# Which biaxial strain in the plane normal to [001] yields the wanted pressure in Tl (hcp)

At what biaxial strain in the plane normal to [001] does the pressure of Tl (hcp) reach 1.0 GPa, within 0.1 GPa? Calculations with PBEsol in the unnamed plane-wave code answer this. Runs are possible only at -3, -2.5, -2, -1.5, -1, -0.5, +0.5, +1, +1.5, +2, +2.5 and +3 %.

We start at −2.5 % and get 0.7 GPa.

So far the result is too low. We know that stretching a crystal lowers the pressure in it. That points to −3 %, which gives 1.0 GPa. This meets the target, 1.0 GPa, within the tolerance. The search took two runs.